# Candidates from films that contain sulfur with a target ionisation energy

One candidate at a time, the ionisation energy of 14 films that contain sulfur is calculated with PBE in GPAW 26.7.0 until one comes to 5.944 eV, within 0.040 eV.

Earlier calculations give the band gap of each candidate:

| candidate | crystal structure | film | band gap (eV) |
|---|---|---|---|
| ZnCdSeS(11-20) | P3m1 | 6.2 Å | 2.022 |
| TiCu4S4(001) | I-42m | 5.3 Å | 0.708 |
| Mg3TeSeS(11-20) | P3m1 | 6.4 Å | 2.328 |
| CdHgS2(11-20) | P3m1 | 4.2 Å | 1.871 |
| As2Te2S(010) | C2/m | 7.7 Å | 0.791 |
| AlInS3(11-20) | R3c | 9.5 Å | 1.354 |
| ScInS3(10-10) | P6_3/mmc | 14.4 Å | 0.930 |
| Al2CS(11-20) | P3m1 | 3.5 Å | 1.810 |
| SnS2(001) | Fd-3m | 10.6 Å | 0.904 |
| ScAgS2(11-20) | R3m | 5.6 Å | 1.597 |
| Hg3TeSeS(11-20) | P3m1 | 4.5 Å | 1.235 |
| CdS(10-10) | wurtzite | 18.2 Å | 1.273 |
| CuInS2(11-20) | P3m1 | 3.9 Å | 1.067 |
| Ge4SnTe4S(010) | Cm | 4.2 Å | 0.868 |

Among films that contain sulfur, a larger band gap mostly goes with a higher ionisation energy, according to earlier results. The search uses this.

1. For ScInS3(10-10), the first candidate, the ionisation energy comes out as 5.586 eV.
2. This is too low, so the next candidate has a larger band gap: AlInS3(11-20), with 1.354 eV. It gives 6.185 eV.
3. The straight line through the last two results reaches the target at a band gap of about 1.183 eV, and Hg3TeSeS(11-20) (1.235 eV) is closest among those left. It gives 5.372 eV.
4. From the last two points, a linear estimate points to a band gap of roughly 1.319 eV. CdS(10-10), with 1.273 eV, is the nearest candidate left. Its result is 5.964 eV.

This is the crystal sought, and the search ends.